# Screening crystals that contain niobium for a target shear modulus

The task is to find which of 13 crystals that contain niobium has a shear modulus of 23.3 GPa, within 3.0 GPa. The shear modulus is calculated for one candidate at a time with PET-MAD-S 1.6 in UPET. The table below lists the formation energy of each candidate, taken from earlier calculations.

| candidate | structure | formation energy (eV/atom) |
|---|---|---|
| TiNbMo2Si4 | Pmm2 | -0.30 |
| Sc2Nb2CN3 | R-3m | -1.34 |
| Zr2Nb2CN | P4mm | -0.73 |
| NbW3 | P4/mmm | -0.03 |
| Ta4NbC5 | R-3m | -0.73 |
| NbAl2Ir | P4/mmm | -0.58 |
| Nb2GeSe | Imm2 | -0.61 |
| Nb4Al2CN | P-3m1 | -0.70 |
| Ta3Nb2 | I4/mmm | 0.00 |
| TiNbAl6 | Cmmm | -0.45 |
| Nb6AlPb | Pm-3 | -0.11 |
| Nb5VSn2 | P-4m2 | -0.18 |
| HfTi2NbN4 | P4mm | -1.75 |

For crystals that contain niobium, earlier results indicate that the shear modulus is mostly lower where the formation energy is higher. This trend is used to select the next candidate.

The search begins with TiNbMo2Si4, which gives 74.2 GPa. This is above the target, so a crystal with a higher formation energy is taken next: Ta3Nb2, with a formation energy of 0.00 eV/atom. It gives 25.2 GPa. This meets the target within the tolerance, and the crystal sought is thus identified.